Crystals of space group P2/m: search for a crystal with the required minimum direct gap

The objective was a minimum direct gap of 2.18 eV, within 0.06 eV, from one of 9 crystals of space group P2/m. Candidates were calculated one after another in SIESTA with vdW-DF-C09. The volume per atom of each candidate was already known from earlier calculations and is listed below.

| candidate | volume per atom (Å³) |
|---|---|
| LuScIn2N4 | 12.53 |
| ScInCu2O4 | 13.29 |
| YScIn2N4 | 12.82 |
| HfPtS4 | 19.64 |
| ScAgBr4 | 27.42 |
| ZrHfSe4 | 24.46 |
| Mg6ZnCdO8 | 10.03 |
| ScAlCu2O4 | 11.33 |
| ScGaCu2O4 | 11.89 |

Earlier results for crystals of space group P2/m showed that those with a larger volume per atom mostly had a smaller minimum direct gap. This trend was used to choose the next candidate.

The first candidate was ScInCu2O4, with a minimum direct gap of 1.35 eV. With the result too low, the search moved to a smaller volume per atom: Mg6ZnCdO8 (10.03 Å³), which gave 2.70 eV. A straight-line estimate through the two latest results pointed to a volume per atom near 11.29 Å³. Among the candidates left, ScAlCu2O4 (11.33 Å³) was closest. Its result was 2.18 eV. The requirement was met, and no further crystals were examined.